At which pressure does the volume per atom of ScGaCu2O4 (P-3m1) come to 10.93 Å³, to within 0.04 Å³? This is answered here by PBEsol calculations using the unnamed code. Only the settings 0, 3, 6 and 12 GPa can be used for runs.

At 0 GPa, a value of 11.73 Å³ is obtained. Because pressure lowers the volume per atom, a value that is too high indicates on which side the search should continue. Accordingly, 6 GPa is tried next, and 11.29 Å³ is obtained. From a straight line through the two latest points, the target is expected at about 10.9 GPa. A run at 12 GPa, the nearest possible setting, gives 10.92 Å³. Agreement with the target within the tolerance is reached, and the search is closed, three runs having been made.

In the table below, each run is given in the order in which it was performed.

| pressure (GPa) | volume per atom (Å³) |
|---|---|
| 0 | 11.73 |
| 6 | 11.29 |
| 12 | 10.92 |